### Target band gap among crystals that contain gallium

Among 10 crystals that contain gallium, we search for one with a band gap of 0.21 eV, within 0.03 eV. Candidates are calculated one at a time with WC in FLEUR. Before the calculations, each structure was relaxed with PBE. Known values of the mean atomic mass for the candidates:

| candidate | mean atomic mass (u) |
|---|---|
| GaBSbAs (R3m) | 69.3 |
| SmGa3Pd (I-4m2) | 93.2 |
| Ga3InSb4 (P-43m) | 101.4 |
| GaSbN2 (P3m1) | 54.9 |
| AlGa2InO6 (R3) | 37.7 |
| ScAl2GaN4 (P4mm) | 28.1 |
| YGaN2 (P3m1) | 46.7 |
| LiGaTeS (P3m1) | 59.1 |
| Li2GaPt (F-43m) | 69.7 |
| GaFe6Bi (P-6m2) | 76.7 |

The choice is guided by earlier results for crystals that contain gallium: where the mean atomic mass is higher, the band gap is mostly smaller. GaFe6Bi comes first and gives 0.00 eV. The value is below the target. A candidate with a lower mean atomic mass, Li2GaPt at 69.7 u, gives 0.00 eV. The result is too low. Next is LiGaTeS, whose mean atomic mass is lower (59.1 u), giving 0.00 eV. Since the value falls short of the target, GaSbN2 follows, with a lower mean atomic mass (54.9 u) and a result of 0.21 eV. The search ends with GaSbN2, whose value of 0.21 eV meets the target, after four runs.